This search covers 10 crystals of space group Cmmm. We seek a maximum zone-centre phonon frequency without LO shift of 476 cm⁻¹ within 20 cm⁻¹. Each candidate is calculated in turn with SevenNet-l3i5 in SevenNet 0.13.0.

The known mean atomic masses of the candidates are as follows.

```
candidate   mean atomic mass (u)
NaLiTa2O6                   48.8
Mn3Zn4Pt                    77.7
PtMoSe4                    101.2
RbBaFe4As4                  74.6
CaMgF4                      23.4
CoWMoB2                     72.1
AlCu2Pt                     87.3
AlCu2Ir                     86.6
Zn3SnS4                     55.4
IrWO4                       73.3
```

Among crystals of space group Cmmm, those with a higher mean atomic mass mostly have a lower maximum zone-centre phonon frequency without LO shift, according to earlier results. The search uses this trend.

1. For AlCu2Ir, the first candidate, the maximum zone-centre phonon frequency without LO shift is 369 cm⁻¹.
2. Below the target, the search moves to a lower mean atomic mass and takes Mn3Zn4Pt (77.7 u). This gives 246 cm⁻¹.
3. Mn3Zn4Pt breaks the rule of thumb. Its result lies further from the target. Other factors besides mean atomic mass matter. The search continues. Since the value is too low, we try Zn3SnS4. Its mean atomic mass of 55.4 u is lower. The result is 257 cm⁻¹.
4. Since this is too low, a crystal with a lower mean atomic mass is taken next: CaMgF4, with a mean atomic mass of 23.4 u, which gives 468 cm⁻¹.

It meets the target within the tolerance. The search ends after four runs.